The aim is to find the strain along the line at right angles to a shortest lattice vector under uniaxial stress at which WMoSe4 (single layer) attains a band gap of 1.469 eV (tolerance 0.004 eV). Calculations with SCAN in VASP are used to answer this. Prior to these calculations, all structures were relaxed using PBE. Results can be obtained at 0, +0.75, +1.5 and +2.25 %. Intermediate or additional settings are not available.

A first calculation is made at 0 %, with the result 1.561 eV.

An extreme setting was used for the first run, and the resulting value exceeded the target. The remaining settings all lie on one side of it. Of these, +1.5 % came next and gave 1.498 eV.

From the last two runs, a linear estimate puts the target at approximately +2.19 %. The nearest setting that can be used is +2.25 %, which gives 1.471 eV.

The target is thereby reached within the tolerance, which ends the search after a total of three runs.